## Finding the biaxial strain in the (0001) plane that gives Al5Sb4As (R3m) a desired band gap

For Al5Sb4As (R3m), the biaxial strain in the (0001) plane is sought at which its band gap comes to 0.33 eV, within 0.01 eV, by means of PBE+D4 calculations performed with CP2K. The geometries were not relaxed anew here, but taken from an earlier relaxation with PBEsol. Calculations are available only at -2, -1, 0, +1 and +2 %, so the answer can be given only in terms of these settings.

At 0 %, the initial run produces 0.43 eV. This is too high, and a single run does not show in which direction the setting should move, so a second run is made at +1 %, giving 0.40 eV. Continuing in the same direction, since the last step did not go far enough, the next run at +2 % gives 0.33 eV. With this value inside the tolerance, the search is complete, having taken three runs in total.